Choosing the biaxial strain in the (0001) plane at which AlGa2N3 (R3) attains a required band gap

For AlGa2N3 (R3), which biaxial strain in the (0001) plane gives a band gap of 2.276 eV, within 0.020 eV? We answer this with calculations in the unnamed code, using PBE. Calculations can be run only at the following settings: -1.2, 0, +1.2 and +2.4 %.

We begin at 0 %, which gives 2.405 eV. That is too high, and one run does not show which way to go, so a second run is made at -1.2 %. It gives 2.461 eV. A linear estimate from the last two runs puts the target at roughly +2.8 %. We therefore run at +2.4 %, the closest available setting, and obtain 2.084 eV. The target lies between the results at 0 % and at +2.4 %, so the next run is at +1.2 %, between the two. It gives 2.269 eV. That is close enough to the target to count, and the search ends here.